Searching crystals of space group C2 for a chosen effective electron mass

There are 13 crystals of space group C2 to choose from. We want one whose effective electron mass is 0.4 mₑ, to within 0.1 mₑ. The effective electron mass is calculated for each candidate in turn, with SIESTA 5.4.2 at the PBE level.

Earlier calculations give the band gap of each candidate. The table below lists them.

| candidate | band gap (eV) |
|---|---|
| Li4ZrHfO6 | 4.030 |
| SiGe2SnS8 | 1.360 |
| ZnCu4HgSi2Se8 | 0.312 |
| Y4N3F3 | 1.662 |
| Y2TaNbO8 | 3.580 |
| Li4C2SO5 | 3.565 |
| LuScSi2O7 | 4.550 |
| Si3GeO8 | 4.337 |
| Ga4N3F3 | 1.098 |
| Sc3Ga2InN6 | 1.672 |
| Li4SiCS6 | 1.182 |
| Zr2HfO6 | 4.615 |
| SiSn3S8 | 1.406 |

We pick candidates using earlier results for crystals of space group C2. In that group, band gaps and effective electron masses mostly rise together.

1. The first candidate is Si3GeO8. Its effective electron mass comes out as 0.6 mₑ.
2. Since the value is too high, we look for a smaller band gap. Y2TaNbO8 has 3.580 eV. It gives 3.1 mₑ.
3. The result for Y2TaNbO8 does not follow the trend. The band gap is not the only thing that counts. Since the value is too high, we look for a smaller band gap. ZnCu4HgSi2Se8 has 0.312 eV. It gives 0.1 mₑ.
4. A straight line through the last two points hits the target near a band gap of 0.639 eV. The best remaining match is Ga4N3F3, at 1.098 eV. Its result is 0.2 mₑ.
5. The result is below the target. The next candidate should have a larger band gap. We take SiSn3S8, whose band gap is 1.406 eV, and get 0.4 mₑ.

This crystal matches the target within the tolerance. The search is done.